The strain along [010] under uniaxial stress required for a prescribed minimum direct gap in Ge2N2O (Cc)

For Ge2N2O (Cc), I determine with PBEsol calculations in GPAW the strain along [010] under uniaxial stress at which the minimum direct gap comes to 2.640 eV within 0.004 eV. For this question I was limited to -0.5, 0, +0.5 and +1 %.

The initial run at −0.5 % gives a value of 2.695 eV. I began at an extreme of the setting range and obtained a value above the target. That left settings on one side only, and I continued with 0 %, which yielded 2.665 eV. Drawing a straight line through the two most recent results, I place the target at about +0.42 %. The calculation at +0.5 %, the closest setting available, yields 2.640 eV. This is close enough to 2.640 eV to meet the tolerance, and I stopped there.